Goal: a formation energy of 0.3426 eV/atom, to within 0.0400 eV/atom. The candidates are 10 crystals that contain silicon. MACE-MPA-0 calculations in MACE are run for one at a time. Below is the mean nearest-neighbour distance of each candidate, taken from earlier calculations.

| candidate | structure | mean nearest-neighbour distance (Å) |
|---|---|---|
| Si2TeO3 | C2 | 1.79 |
| Ni7PdSi8 | Pm | 2.30 |
| MoSiGe | Cm | 2.61 |
| BaSiSO6 | F-43m | 1.87 |
| Ir8Si7Ge | R3 | 2.48 |
| TiPdSi | P-62m | 2.52 |
| SiSnSb2 | P4/mmm | 3.08 |
| Co3PtSi3Ge | Pm | 2.31 |
| HfMoSi4 | P4/mmm | 2.60 |
| Ti3Ir3Si2Ge | P-62m | 2.51 |

Earlier results for crystals that contain silicon show a trend. Those with a larger mean nearest-neighbour distance mostly have a higher formation energy. This guides the choice.

We start with Ti3Ir3Si2Ge. The result is -0.8549 eV/atom.

Below target, so the search turns to a larger mean nearest-neighbour distance. SiSnSb2 has 3.08 Å and gives 0.3156 eV/atom.

That is close enough to 0.3426 eV/atom. The search ends after two runs.